Searching crystals of the CdI2 type for a target Fermi velocity

The aim is to find, among 9 crystals of the CdI2 type, one with a Fermi velocity of 3.2 ×10⁵ m/s to within 0.2 ×10⁵ m/s. I compute the Fermi velocity for one candidate at a time using PBE in FLEUR MaX-R8.1. The geometries come from an earlier relaxation with rev-vdW-DF2, not from the method used for the properties.

I use the known mean atomic mass of the candidates, given below, to guide the search.

```
candidate  mean atomic mass (u)
NiTe2                     104.6
TiTe2                     101.0
FeCl2                      42.2
FeI2                      103.2
PtTe2                     150.1
FeBr2                      71.9
FeTe2                     103.7
PdTe2                     120.5
GeSe2                      76.9
```

In earlier results for crystals of the CdI2 type, candidates with a higher mean atomic mass mostly showed a higher Fermi velocity. I choose the next candidate accordingly. The first candidate is FeCl2, for which I obtain 1.6 ×10⁵ m/s. With the result below the target, I move to FeBr2, whose mean atomic mass of 71.9 u is higher. The calculation gives 1.4 ×10⁵ m/s. FeBr2 does not follow the rule of thumb, indicating that factors other than the mean atomic mass also count. Since the value is too low, the next candidate should have a higher mean atomic mass. I take TiTe2 (101.0 u), which yields 4.3 ×10⁵ m/s. The value lies above the target, so I select GeSe2, with a lower mean atomic mass of 76.9 u. I find 3.3 ×10⁵ m/s. This crystal is the one sought, as its value is close enough to 3.2 ×10⁵ m/s to meet the tolerance.